The mean nearest-neighbour distance of K3Sb (P6_3/mmc) depends on the biaxial strain in the (0001) plane. The aim is a value of 3.520 Å, within 0.001 Å. The runs use PBEsol in VASP. Calculations are available only at -1, 0, +1 and +2 %.

The starting point is 0 %. There the value is 3.510 Å. A result that is too low calls for a change of setting. The change is chosen because stretching a crystal usually moves its atoms apart. +1 % is taken next. It yields 3.521 Å.

The tolerance is met. The search took two runs in total. The runs interpolate to about +0.91 % for a value of exactly 3.520 Å.